Here the task is to tune the biaxial strain in the (001) plane until the in-plane stress of Ba2CoWO6 (Fm-3m) is 1.3 GPa, within 0.3 GPa. The runs are done with PBEsol in VASP. You can only run the calculation at the following settings: -1.5, -0.75, +0.75 and +1.5 %.

Starting at -0.75 %, we obtain -1.4 GPa. The current value is too low. We know that more stretching needs more tensile stress. That points to +1.5 % as the next setting, and it gives 2.3 GPa. The linear estimate from the last two runs is about +0.89 %. Of the available settings, +0.75 % is nearest. It gives 1.2 GPa. That is close enough to the target of 1.3 GPa, and we stop after three runs.

Here are all of these runs together, in the order we carried them out.

```
strain (%)  in-plane stress (GPa)
-0.75                        -1.4
1.5                           2.3
0.75                          1.2
```